Which biaxial strain in the (001) plane gives Cu2ZnSnSe4 (I-42m) a strain normal to the plane of 1.028 %, within 0.200 %? This is determined with LDA in VASP 6.6.1. The available settings are limited to -1.6, -0.8, +0.8 and +1.6 %.

The first run, at +1.6 %, gives -2.091 %. So far the result is too low, and because a crystal that is stretched in a plane usually gets thinner across it, the search moves to -0.8 %: 1.046 %. This is within the tolerance. The search is complete after two runs. By interpolation, exactly 1.028 % corresponds to about -0.786 %.